Thickness of a film with (100) faces as a route to a target minimum direct gap in WO3 (P4/ncc)

Task: find the thickness of a film with (100) faces that gives WO3 (P4/ncc) a minimum direct gap of 0.990 eV, within 0.080 eV. The answer comes from PBE calculations done in SIESTA 5.4.2. Before these calculations, the structures had been relaxed with PBEsol. The search is limited to the settings 5.3, 7.9, 10.5 and 13.2 Å, since runs are possible there and nowhere else.

The first setting is 10.5 Å, and it gives 1.403 eV. That is too high. One run does not show which way to go, so a second run is made at 7.9 Å. It gives 1.639 eV. That step moved away from the target. So the next run goes the other way, to 13.2 Å. It gives 1.045 eV. That lies within the tolerance around the target of 0.990 eV. The search stops here.